The aim here is to find the biaxial strain in the (001) plane at which the band gap of CsPH2O4 (P2_1/m) reaches 6.92 eV, within 0.01 eV. Calculations with HSE06@PBE in GPAW 26.7.0 provide the answer. Before these calculations, the crystal structures had been relaxed with a different method, PBE. Runs are available at -1.5, -0.75, 0, +0.75 and +1.5 % and at no other settings.

At 0 %, the opening run comes out at 6.87 eV.

That is too low, but a single run does not reveal which way to go, so a second run follows at -1.5 %. It gives 6.96 eV.

A straight line through the last two runs reaches the target at about -0.83 %. The nearest available setting is -0.75 %, which gives 6.92 eV.

The result sits close enough to the target to count as a hit, and the search finishes after three runs.